Goal: a lattice parameter a of 3.347 Å (within 0.007 Å) for Li (bcc), reached by changing the pressure. Calculations were done with PET-MAD-S 1.6 in UPET 0.3.1. Only the settings 0, 0.5, 1 and 2 GPa were available for the runs.

Starting at 0 GPa, we obtained 3.496 Å.

Because pressure usually shortens the lattice parameters and the last result was too high, the next setting followed directly: 0.5 GPa. Its run gave 3.450 Å.

From a linear estimate through the last two runs, the target lay at about 1.62 GPa. We ran the nearest available setting, 2 GPa, and got 3.349 Å.

This was close enough to 3.347 Å, which ended the search after three runs.